### Finding the right biaxial strain in the (11-20) plane for a target minimum direct gap of BaSrO2 (R-3m)

We want to find the biaxial strain in the (11-20) plane at which BaSrO2 (R-3m) has a minimum direct gap of 2.659 eV, to within 0.020 eV. The calculations use BLYP in VASP. Before these calculations, the crystal structures were relaxed with a different method, PBEsol. Calculations can be done at -3.6, -2.4, -1.2 and 0 % and at no other settings.

Our first calculation is at -2.4 %, and it gives 2.549 eV. Too low so far. A second run at -3.6 %, to learn the direction, gives 2.427 eV. A linear estimate from the last two points puts the target near -1.3 %, so we run at -1.2 %, the closest setting, and get 2.658 eV. That is within the tolerance, so the search ends here after three runs.